# Locating the share of Zr replaced by Ti at which Zr (P6/mmm) attains a required distance to the site's neighbours

We sought the share of Zr replaced by Ti at which the distance to the site's neighbours of Zr (P6/mmm) reaches 3.0570 Å, within 0.0030 Å, using LDA calculations in VASP 6.6.1. Runs are available at 0, 2.78, 5.56 and 11.11 % and at no other settings.

Starting at 11.11 %, we obtain 3.0425 Å. Since the first run was made at an extreme setting and the value obtained was too low, the remaining settings all lie on one side. Of these, 2.78 % is the next, and it gives 3.0568 Å. This lies within the tolerance, and the search ends here.